The task is to find, among 9 crystals that contain cobalt, one whose Fermi velocity is 2.85 ×10⁵ m/s, within 0.03 ×10⁵ m/s. I calculate candidates one by one with BLYP in SIESTA 5.4.2.

The mean nearest-neighbour distance of each candidate is known from earlier calculations and appears in the table below.

| candidate | mean nearest-neighbour distance (Å) |
|---|---|
| TiCo (CsCl type) | 2.611 |
| CoAgO2 (P4/mmm) | 2.234 |
| Co3Cu (C2/m) | 2.502 |
| CoRu (CsCl type) | 2.577 |
| CoRu3 (Pmm2) | 2.635 |
| CoCu (NiAs type) | 2.521 |
| AlCo3 (Immm) | 2.490 |
| Co3Pd (C2/m) | 2.520 |
| CoNi (NiAs type) | 2.508 |

I let earlier results for crystals that contain cobalt guide the choice. In those, the Fermi velocity is mostly higher where the mean nearest-neighbour distance is larger.

My first calculation is for AlCo3 and gives 2.62 ×10⁵ m/s. That is too low, so I take a crystal with a larger mean nearest-neighbour distance next: CoCu, whose mean nearest-neighbour distance is 2.521 Å. It gives 3.29 ×10⁵ m/s. A straight line through the last two results puts the target at a mean nearest-neighbour distance of about 2.501 Å. Of the crystals left, Co3Cu comes nearest (2.502 Å), and it gives 2.72 ×10⁵ m/s. Too low, so I move to a larger mean nearest-neighbour distance. Co3Pd has 2.520 Å and comes out at 2.84 ×10⁵ m/s. That is within the tolerance, so this is the crystal the search was for.